The lattice parameter b of GaAlAs2 (Pmc2_1) should come to 6.692 Å (tolerance 0.010 Å). The share of As replaced by P is varied, and each setting is calculated with WC in SIESTA. Runs can be done only at 0, 25, 50, 75 and 100 %.

First run at 50 %: 6.831 Å.

Since the value is too high and the trend is unknown, a test run follows at 75 %: 6.763 Å.

The last step went the right way but not far enough. Further on, at 100 %, the value is 6.696 Å.

That is within the tolerance of the target, so the search stops here.